I want to find which of 9 crystals of space group P-6m2 has a Fermi velocity of 4.785 ×10⁵ m/s, within 0.300 ×10⁵ m/s. I calculate the Fermi velocity for one candidate at a time with AM05 in SIESTA. Listing the mean nearest-neighbour distance of each candidate, taken from calculations done before:

| candidate | mean nearest-neighbour distance (Å) |
|---|---|
| Cu2TeSe | 2.6057 |
| Au3Sn | 2.9211 |
| InCu2Sb | 2.5910 |
| NbMoN2 | 2.1680 |
| NbMoAs2 | 2.6013 |
| VMoN2 | 2.0878 |
| TaMoN2 | 2.1763 |
| BaAlSi | 2.8370 |
| Cu2SeS | 2.4897 |

Previous results for crystals of space group P-6m2 link a larger mean nearest-neighbour distance with a higher Fermi velocity in most cases, and I choose the next candidate with that in mind.

Candidate 1 is TaMoN2. Result: 3.620 ×10⁵ m/s.

That falls short, so I went to a larger mean nearest-neighbour distance with InCu2Sb (2.5910 Å): 10.308 ×10⁵ m/s.

Too high. I moved to Cu2SeS, whose mean nearest-neighbour distance is smaller (2.4897 Å), and got 4.658 ×10⁵ m/s.

The result for Cu2SeS, 4.658 ×10⁵ m/s, is close enough to 4.785 ×10⁵ m/s. That took three runs.